Calculations with PBEsol in VASP 6.6.1 were used to find at which pressure the density of GaIn3As2P2 (Amm2) came to 5.20 g/cm³, within 0.01 g/cm³. The available settings were limited to 0, 0.5, 1 and 2 GPa, and no runs were made at other values.

At 0 GPa, the starting point, the result was 5.12 g/cm³.
The value so far was too low. Since pressure raises the density, the next run used 0.5 GPa, which gave 5.16 g/cm³.
A linear estimate from the last two runs gave about 1.00 GPa, and the calculation was therefore made at 1 GPa, the nearest setting, yielding 5.20 g/cm³.
With this value inside the tolerance, the search was complete after three runs.